Goal: a volume per atom of 15.13 Å³, within 0.50 Å³, among 8 crystals of space group P-6m2 that contain hydrogen. The volume per atom comes from PBEsol calculations in VASP 6.6.1, one candidate at a time.

The following table gives the known mean atomic mass for every candidate.

| candidate | mean atomic mass (u) |
|---|---|
| V4GeSn3H4 | 53.05 |
| BaYSiH | 63.83 |
| VAlHN2 | 21.39 |
| CaYGeH | 50.66 |
| KMgScH6 | 12.71 |
| V4Ge3SnH4 | 45.37 |
| CaScSiH | 28.53 |
| BaScGeH | 63.98 |

Earlier results for crystals of space group P-6m2 that contain hydrogen show that those with a higher mean atomic mass mostly have a larger volume per atom. This guides the choice of the next candidate.

CaYGeH is calculated first and gives 21.60 Å³.

Too high, so I pick CaScSiH, whose mean atomic mass is lower at 28.53 u. Its result is 18.57 Å³.

The result is above the target. I turn to a crystal with a lower mean atomic mass, VAlHN2 (21.39 u), which gives 8.79 Å³.

Summary after three runs: the search found no crystal. With 15.13 Å³ as the target, the search rule and the results in hand place the wanted mean atomic mass between 21.39 u and 28.53 u, and no remaining candidate has a value there. The closest result was 18.57 Å³, for CaScSiH.